For TaNb7C4N4 (C2), the mean nearest-neighbour distance depends on the biaxial strain in the (001) plane. The aim is a mean nearest-neighbour distance of 2.210 Å, within 0.002 Å. We calculate it with MACE-MPA-0 in MACE. The choice of setting is limited. A run can be made at 0, +0.8, +1.6 and +2.4 % only.

The first run, at 0 %, gives 2.242 Å. The value from the first run is too high. That run used the outermost setting, so nothing lies further in that direction. We therefore turn to +0.8 %, and obtain 2.238 Å. This moved toward the target but stopped short. A run further along, at +1.6 %, gives 2.225 Å. A straight line through the two latest results suggests about +2.52 %. Since +2.4 % is the nearest setting, we run there. It gives 2.211 Å. The target of 2.210 Å is thus met. The search required four runs.

The table gives every run from the steps above. Rows follow the order of calculation.

```
strain (%),mean nearest-neighbour distance (Å)
0,2.242
0.8,2.238
1.6,2.225
2.4,2.211
```